The strain along [001] under uniaxial stress that brings the band gap of Al2InN3 (Cmc2_1) to 1.660 eV ± 0.006 eV is sought, using PBEsol+D3 in SIESTA 5.4.2. Structural relaxation was done separately, with r2SCAN, before these runs. The available settings are limited to -1.5, -0.75, 0, +0.75 and +1.5 %. No other values can be run.

The search begins at 0 %, with a result of 1.597 eV. The value is below target. To find the direction, the next run is at -0.75 %: 1.627 eV. A straight line through the last two runs reaches the target near -1.57 %. The nearest available setting, -1.5 %, gives 1.658 eV. With this result inside the tolerance, the search ends. It took three runs.